The question for this part of the work was at what share of In replaced by Al the lattice parameter a of In8Sb3As2P3 (Pm) comes to 7.23 Å, within 0.02 Å. We answered it with PBEsol calculations in VASP 6.6.1. Our runs are restricted to 0, 12.5, 62.5, 87.5 and 100 %, which means any answer must come from among these points.

We began at 87.5 % and obtained 7.13 Å.

As the value fell short of the target and one point could not show the way, we added a run at 100 %, which returned 7.07 Å.

Drawing a straight line through the two most recent results puts the target near 67 %. We therefore chose 62.5 %, which is as close as the settings allow, and found 7.23 Å.

This lies within the tolerance, so the search ended here after three runs.